**Finding the biaxial strain in the (001) plane that gives GeTe (rock salt) a desired volume per atom**

The question addressed here is at which biaxial strain in the (001) plane the volume per atom of GeTe (rock salt) reaches 25.529 Å³, within 0.200 Å³, and it is answered by MACE-MPA-0 calculations in MACE. Calculations are available only at -3, -1.5, 0, +1.5 and +3 %, so the answer can be given only in terms of these settings.

Starting at 0 %, the first run returns 27.119 Å³. It is established that stretching a crystal usually gives it more volume. As the value found up to this point is too high, the search continued at −3 %, where the calculation gave 25.550 Å³. With this value inside the tolerance, the search is complete, having taken two runs in total.